The question is which strain along [001] under uniaxial stress brings the transverse strain of SiC (zinc blende) to 0.30 %, within 0.06 %. It is answered by RPBE calculations carried out with VASP. Runs are available at -2.4, -1.2, +1.2 and +2.4 % and at no intermediate or further settings.

A first run at -2.4 % results in 0.62 %. The result so far is too high. Since a crystal that is stretched in one direction usually shrinks across it, the next run used +1.2 %, which gave -0.28 %. A straight line through the last two runs reaches the target at about -1.1 %. The nearest available setting is -1.2 %, which gives 0.30 %. This is within the tolerance, so the search ends after three runs.

All runs described above are summarised in the following table in chronological order.

```
strain (%)  transverse strain (%)
-2.4                         0.62
1.2                         -0.28
-1.2                         0.30
```